This search asks which of 13 crystals of three elements reaches a formation energy of −3.01 eV/atom, within 0.08 eV/atom. The formation energy is computed for a single candidate at each step, with r2SCAN in the unnamed code. From earlier calculations we already know the mean nearest-neighbour distance of each candidate:

```
candidate     structure  mean nearest-neighbour distance (Å)
TiSiO4            I-4m2                               1.7937
TiWGe4           P4/mmm                               2.7209
K2CuCl4          P4/mmm                               2.5490
LiAgCl2          Pmn2_1                               2.4052
SrZn2O3            Immm                               2.1033
TiAl2W5           P-4m2                               2.5536
LaAl3Pd            I4mm                               2.6469
InAuSn     half-Heusler                               2.8728
SnPb3Te4           C2/m                               3.2221
Rb2Sn2O3           R-3m                               2.3406
AlGa4P5            Imm2                               2.3614
InBP2              R-3m                               2.3772
SrCaH4           Pmn2_1                               2.3549
```

Earlier results for crystals of three elements show that those with a larger mean nearest-neighbour distance mostly have a higher formation energy. We use this to guide the choice.

The first candidate is Rb2Sn2O3, with a formation energy of −1.58 eV/atom. That is too high, so the next candidate should have a smaller mean nearest-neighbour distance: TiSiO4, with 1.7937 Å. It gives −3.02 eV/atom. This is close enough, so the search ends with this crystal after two runs.